Task: among 11 crystals that contain boron, find one whose effective hole mass is 0.336 mₑ, within 0.030 mₑ. Candidates are computed one after another. We use SCAN in VASP.

The table gives the minimum direct gap for each candidate. These values come from earlier calculations.

\begin{tabular}{lrr}
\hline
candidate & structure & minimum direct gap (eV) \\
\hline
GaBN2 & R3m & 3.709 \\
Al3BN4 & Cm & 4.529 \\
In5BN6 & P31m & 0.376 \\
B5SbAs4 & R3m & 1.893 \\
BP & wurtzite & 3.075 \\
InBAsP & Pmn2\_1 & 0.483 \\
GaB3P4 & P-43m & 0.715 \\
ZrAlAg2BO6 & R3m & 1.558 \\
B5SbAs2P2 & Imm2 & 0.623 \\
Al2BAsP2 & I-4m2 & 1.139 \\
Al3BSb4 & P-4m2 & 0.337 \\
\hline
\end{tabular}

Earlier results for crystals that contain boron show a pattern. Those with a larger minimum direct gap mostly have a larger effective hole mass. This guides the choice.

The first candidate is B5SbAs2P2. Its effective hole mass comes out as 0.256 mₑ. The value is too low. We choose Al2BAsP2, whose minimum direct gap is larger, at 1.139 eV. It returns 0.306 mₑ. This matches the target of 0.336 mₑ. The crystal sought is found after two runs.